Solution sheet: band gap of crystals that contain indium

We look for a crystal with a band gap of 0.16 eV, allowing 0.02 eV. There are 12 candidates, all crystals that contain indium. The calculations use PBE in GPAW with local orbitals, one candidate at a time.

For every candidate, the mean atomic mass is already available:

```
candidate,structure,mean atomic mass (u)
Ga4In4Sb7As,Pm,104.09
In3BP4,Pm,59.90
AlIn2As2P,P3m1,72.91
InP,wurtzite,72.90
AlInAsP,R3m,61.92
In2Se3,Imm2,93.31
GaInS2,I222,62.17
GaInSbAs,Pm,95.31
GaInAg2Te4,Ama2,113.84
In2SbP,R3m,95.59
In3Sb2P,Cmcm,103.16
ScInN2,Cm,46.95
```

Among crystals that contain indium, earlier results link mean atomic mass and band gap. A higher mean atomic mass mostly means a smaller band gap. We pick candidates on that basis.

The first candidate is Ga4In4Sb7As. Its band gap comes out as 0.00 eV. The value is too low. A lower mean atomic mass should help, so we try In2SbP (95.59 u). It gives 0.00 eV. The result is below the target. We pick a crystal with a lower mean atomic mass. This is In2Se3, at 93.31 u. It gives 0.17 eV. The result meets 0.16 eV. This is the crystal we sought, found after three runs.